# Matching a wanted volume per atom within crystals that contain cadmium

The volume per atom of 12 crystals that contain cadmium is to be calculated with PBEsol in GPAW, one candidate at a time, until one meets 30.259 Å³ within 0.500 Å³. For each candidate, the mean atomic mass is already available, as shown in the following table.

| candidate | mean atomic mass (u) |
|---|---|
| InCd3 (Cu3Au type) | 113 |
| Li6CdBr8 (Fm-3m) | 53 |
| CdPb3Te3Se (Pmmm) | 149 |
| Ga2CdGeAs4 (I-42m) | 78 |
| Y2CdHg (P4/mmm) | 123 |
| BaCdWMoO8 (I-4) | 55 |
| Cd3Mo (Cu3Au type) | 108 |
| Mg2CdWTe6 (Imm2) | 111 |
| In3Cd5 (P3m1) | 113 |
| Zn3CdTe2Se2 (Cmm2) | 90 |
| ZnCdHgS3 (C2) | 79 |
| AlCd2AuTe4 (I-42m) | 120 |

Earlier results for crystals that contain cadmium show that those with a higher mean atomic mass mostly have a larger volume per atom, and this guided the choice of candidates. For the first candidate, ZnCdHgS3, the calculation gives 20.259 Å³. The value falls short of the target, so the next candidate has a higher mean atomic mass. This is Y2CdHg, with 123 u, and it gives 24.827 Å³. Since the result lies below the target, we turn to a crystal with a higher mean atomic mass, namely CdPb3Te3Se (149 u), which yields 30.310 Å³. Its value matches the target of 30.259 Å³ within the tolerance, so this crystal is the one the search was looking for.